Finding the share of Cd replaced by Zn at which CdO (rock salt) reached the bulk modulus we wanted

We wanted to find the share of Cd replaced by Zn at which CdO (rock salt) had a bulk modulus of 145.8 GPa, give or take 2.0 GPa. For that we ran PBEsol in the unnamed code. Only the settings 0, 25, 50, 75 and 100 % are admissible for the calculations.

We started at 50 % and got 160.6 GPa. The value so far was too high. One point could not tell us the direction, so a second run at 100 % was needed, and it gave 187.3 GPa. Joining the last two results with a straight line pointed to about 22 % for the target. The run at 25 %, the nearest available setting, gave 152.5 GPa. We drew a straight line through the last two points, which hit the target near 11 %. We ran at 0 %, the closest setting we had, and got 146.0 GPa. That was within the tolerance, so we stopped there.